Finding the pressure that gives AlIn5P6 (P-4m2) a target density

Using SCAN in VASP, I searched for the pressure that gives AlIn5P6 (P-4m2) a density of 4.600 g/cm³, within 0.020 g/cm³. Only the settings 0, 1.5, 3 and 6 GPa can be calculated here.

At 0 GPa, the first result is 4.430 g/cm³.

So far the result is too low, and pressure raises the density. I therefore tried 1.5 GPa next and got 4.518 g/cm³.

A linear estimate from the last two runs puts the target near 2.9 GPa, so I run at 3 GPa, the closest available setting. It gives 4.606 g/cm³.

That is close enough to the target of 4.600 g/cm³, and the search ends here.